Search over pressure for a target lattice parameter a of YPbPI2 (P-6m2)

The aim was to find the pressure at which the lattice parameter a of YPbPI2 (P-6m2) reached 4.4976 Å, within 0.0100 Å. This was answered with PBE+D3(BJ) calculations in the unnamed code. The set of settings was fixed in advance at 0, 2, 4 and 6 GPa, so runs could be made at these values only.

The search began at 4 GPa, which gave 4.3497 Å.

With the value so far too low, the search moved to the side indicated by the physics, because pressure usually shortens the lattice parameters. The run at 0 GPa gave 4.4958 Å. The value lay within the tolerance, which ended the search.